# Finding the biaxial strain in the (11-20) plane at which Hf3Sn3N8 (R-3m) reaches a target mean nearest-neighbour distance

For Hf3Sn3N8 (R-3m), the aim is to find the biaxial strain in the (11-20) plane at which the mean nearest-neighbour distance comes to 2.129 Å, within 0.002 Å, using PET-MAD-S 1.6 calculations in UPET 0.3.1. Within this work, runs are possible at -2, -1, 0, +1 and +2 % and at no other settings.

At 0 %, the first run yields 2.107 Å. It is known that stretching a crystal usually moves its atoms apart. With the present value too low, the next run therefore uses +1 %, which yields 2.118 Å. A straight line through the last two runs reaches the target at about +2.0 %. The nearest available setting is +2 %, and it gives 2.128 Å. Here the tolerance is met, and the search stops after three runs in total.